**Finding a crystal with a given band gap among single layers that contain bromine**

Using VASP 6.6.1 with r2SCAN, we calculate the band gap of 11 single layers that contain bromine one at a time, until one reaches 3.073 eV within 0.100 eV.

From earlier calculations, the mean nearest-neighbour distance of every candidate is already known:

```
candidate    mean nearest-neighbour distance (Å)
Cd4I3Br3Cl2                                2.795
HgGeBr6                                    2.542
CoBrCl                                     2.486
CuBrCl                                     2.323
CdGeBr6                                    2.537
Zn3NiBr8                                   2.585
SbAsI3Br3                                  2.595
V2Br3ClF2                                  2.231
ZnGeBr6                                    2.512
Na2IBr                                     2.914
InBr3                                      2.699
```

For single layers that contain bromine, earlier results mostly pair a larger mean nearest-neighbour distance with a larger band gap. Candidates are picked with this in mind.

1. The first candidate is Na2IBr, with a band gap of 4.795 eV.
2. Above target, so we choose a smaller mean nearest-neighbour distance. InBr3 (2.699 Å) gives 3.564 eV.
3. A straight line through the last two results puts the target at a mean nearest-neighbour distance of about 2.613 Å. Of the candidates left, SbAsI3Br3 comes nearest with 2.595 Å, and it gives 3.029 eV.

This crystal is the one sought, so the search ends after three runs.